**Matching a required band gap within crystals that contain sulfur**

Sought: one of 10 crystals that contain sulfur with a band gap of 3.7 eV, within 0.1 eV. Candidates are calculated one at a time with HSE06 in VASP 6.6.1. Before these calculations, each structure was relaxed with PBEsol.

The following table gives the known mean atomic mass of each candidate.

```
candidate           mean atomic mass (u)
Mg3Be2Se4S (I-4m2)                  43.9
P2S5 (Fdd2)                         31.7
Ga2Tl2SeS3 (Pma2)                   90.4
FeSeS (Pmn2_1)                      55.6
CsTlP2S6 (Imm2)                     59.2
Ag5PS4Cl2 (Amm2)                    64.1
GdS (rock salt)                     94.7
Cd4SiS6 (Cc)                        60.9
BaCu2S2 (I4/mmm)                    65.7
HfS2 (Fd-3m)                        80.9
```

Among crystals that contain sulfur, those with a higher mean atomic mass have mostly had a smaller band gap in earlier results, and the search uses this. The search starts with CsTlP2S6, which gives 2.7 eV. The result lies below the target, so Mg3Be2Se4S is tried next, as its mean atomic mass is lower (43.9 u). It gives 3.7 eV. This is within the tolerance, and the search stops at this crystal after two runs.